We searched for the biaxial strain in the (001) plane that gave AlCo (CsCl type) a Drude plasma energy of 4.113 eV, within 0.004 eV. The calculations used PBEsol in the unnamed code. The answer had to come from runs at -1.5, -1, -0.5 and 0 %. Those were the only settings allowed.

At 0 %, the first run gave 4.030 eV.
The first run sat at the edge of the available settings, and its value came out too low. That left one side to search. −1 % came next and gave 4.085 eV.
From the last two runs, a straight line gave about −1.51 %. We took −1.5 %, the closest available. It gave 4.115 eV.
That fell within the tolerance. No further run was needed.